The study seeks the strain along [0001] under uniaxial stress at which Ga2AsP (R3m) has a minimum direct gap of 0.52 eV, within 0.01 eV. We run LDA in GPAW 26.7.0 to find it. The structures come from a prior relaxation with PBE. Runs are available at 0, +0.8, +1.6 and +2.4 % and at no other setting.

The search begins at +2.4 %, which gives 0.35 eV. Because the first run sits at an extreme setting and falls short of the target, every remaining candidate lies on one side of it. The next run uses +0.8 % and yields 0.50 eV.

The step helps but not enough. A run further on, at 0 %, returns 0.56 eV. The search ends without a suitable setting. The target of 0.52 eV lies between the results for 0 % and +0.8 %, which are neighbours, but neither falls within the tolerance. The closest is +0.8 %, with 0.50 eV, and a straight line between the two results reaches the target at about +0.53 %.